# Ru5Mo3 (Pmm2): control of the volume per atom by variation of the biaxial strain in the (001) plane

Runs at different values of the biaxial strain in the (001) plane were performed with PBE in VASP 6.6.1 in order to bring the volume per atom of Ru5Mo3 (Pmm2) to 15.01 Å³, within 0.05 Å³. Runs are possible at -3, -1.5, 0, +1.5 and +3 % only, and no other settings were considered.

The first calculation, at 0 %, gives 14.52 Å³.

The last value was found to be too low. This points to the side of +3 %, because stretching a crystal usually gives it more volume, and a value of 15.04 Å³ was obtained with that setting.

The result therefore agrees with the target of 15.01 Å³ within the tolerance, so no further runs were made. In total, two runs were required.